Screening crystals of space group Cm that contain selenium for a target formation energy

This section reports on a search among 12 crystals of space group Cm that contain selenium for one with a formation energy of −0.28 eV/atom, with a tolerance of 0.04 eV/atom. Each candidate is calculated in turn with LDA in CP2K.

The table below records the mean nearest-neighbour distance of the candidates, taken from earlier calculations.

```
candidate     mean nearest-neighbour distance (Å)
Ge2SnSe3                                     2.65
Ge2Sb4Te7Se                                  2.91
MgCdSeS                                      2.50
Mo4Te4Se3S                                   2.55
Ti2SeS3                                      2.41
Zn5Se2S3                                     2.32
BiSb3Te2Se4                                  2.90
Al3GaSe6                                     2.42
MgZnHg6Se2S6                                 2.45
Mg7HgSe2S6                                   2.46
ScSb3Te5Se                                   2.82
BiSb3Te5Se                                   2.85
```

Earlier results for crystals of space group Cm that contain selenium show that those with a larger mean nearest-neighbour distance mostly have a higher formation energy, and this guides the choice of candidates. The search started from MgZnHg6Se2S6, for which the calculated formation energy is −0.45 eV/atom. The result lies below the target. Accordingly, Mo4Te4Se3S was selected, whose mean nearest-neighbour distance of 2.55 Å is larger. Its calculation yielded −0.47 eV/atom. The result for Mo4Te4Se3S did not follow the rule of thumb and moved away from the target. The mean nearest-neighbour distance is therefore not the sole determinant, and the search continues. As the value is too low, the search moved to a larger mean nearest-neighbour distance, taking Ge2SnSe3 (2.65 Å). The outcome was −0.26 eV/atom. As this agrees with the target of −0.28 eV/atom, the crystal in question is the one sought, found after three runs.